Among 8 crystals with the spinel structure, one was sought whose lattice parameter a came to 8.4114 Å, to within 0.1000 Å. The candidates were calculated one by one with revTPSS, using VASP 6.6.1.

For every candidate, the mean atomic mass had been known beforehand. The values are given below.

| candidate | mean atomic mass (u) |
|---|---|
| In2CdS4 | 67.2 |
| Y2CdS4 | 59.8 |
| Cr2FeO4 | 32.0 |
| Sc2CdS4 | 47.2 |
| Ga2FeO4 | 37.0 |
| FeNi2O4 | 33.9 |
| La2CdS4 | 74.1 |
| Mg2SiO4 | 20.1 |

The selection was guided by earlier results for crystals with the spinel structure, in which the lattice parameter a was mostly larger where the mean atomic mass was higher.

For Y2CdS4, the first candidate, the lattice parameter a was 11.2622 Å. As the value was above the target, Mg2SiO4 was calculated next, having a lower mean atomic mass, 20.1 u. It gave 8.1024 Å. The result fell short of the target, and a candidate with a higher mean atomic mass was chosen, Cr2FeO4 at 32.0 u. This gave 8.3698 Å. The crystal examined last was accordingly the one being looked for.